Crystals of two elements: search for a set band gap

The target was a band gap of 5.569 eV, within 0.300 eV, among 9 crystals of two elements. Each candidate was calculated separately with HSE06+D3(BJ) in VASP. Structural relaxation had been carried out earlier with a different method, PBEsol.

The known values of mean atomic mass for the candidates were:

```
candidate    structure  mean atomic mass (u)
MgTe       zinc blende                    76
LiCl         rock salt                    21
CaS          rock salt                    36
GeO2            P6_222                    35
InP        zinc blende                    73
Si3N4           P6_3/m                    20
AlN           P6_3/mmc                    20
Al2O3             R-3c                    20
CuO           P4_2/mmc                    40
```

For crystals of two elements, earlier results showed that the band gap was mostly smaller where the mean atomic mass was higher. The search made use of this.

1. First, CuO was calculated, giving 0.000 eV.
2. The result fell short of the target, and Si3N4, whose mean atomic mass was 20 u, was chosen for its lower mean atomic mass. It gave 5.744 eV.

The result matched the target of 5.569 eV within the tolerance, so this crystal was the one sought.